Among 10 indium-doped crystals, we are looking for one whose substitution energy is 1.8 eV, to within 0.3 eV. Each candidate is calculated in turn with r2SCAN+D3(BJ)-ATM in the unnamed code.

For each candidate, the distance to the site's neighbours is already known from earlier calculations. The values are collected in the following table.

| candidate | crystal structure | defect | mean distance to neighbours (Å) |
|---|---|---|---|
| La2MgGeO6 | R-3 | In-doped, cell of 40 atoms | 2.092 |
| CdSnO3 | R-3 | In-doped, cell of 40 atoms | 2.237 |
| MgSiO3 | Cmcm | In-doped, cell of 60 atoms | 2.074 |
| Mg2GeO4 | spinel | In-doped, cell of 56 atoms | 2.031 |
| ZrO2 | P2_1/c | In-doped, cell of 48 atoms | 2.220 |
| MgCu2SiS4 | Pmn2_1 | In-doped, cell of 32 atoms | 2.435 |
| SrHg | CsCl type | In-doped, cell of 32 atoms | 3.450 |
| Sr3V2O8 | R-3m | In-doped, cell of 26 atoms | 2.693 |
| GeO2 | Pbcn | In-doped, cell of 24 atoms | 2.095 |
| PdPtSi2 | P2_1/m | In-doped, −3% biaxial strain in the (010) plane, cell of 32 atoms | 2.706 |

We can use what earlier results tell us about indium-doped crystals. In these, the ones with a larger distance to the site's neighbours mostly have a lower substitution energy, and this steers the search.

We begin with In-doped Sr3V2O8, which gives 5.9 eV. The value lies above the target, so we turn to In-doped SrHg, whose distance to the site's neighbours of 3.450 Å is larger. It comes out at 0.1 eV. The value lies below the target, so we turn to In-doped PdPtSi2, whose distance to the site's neighbours of 2.706 Å is smaller. It comes out at 0.4 eV. So the search ends without a match. Going by the results so far and the rule that guided the search, the crystal we want should have a distance to the site's neighbours between 2.693 Å and 2.706 Å, but none of the untried candidates falls in that range. The closest result was that of In-doped PdPtSi2, at 0.4 eV.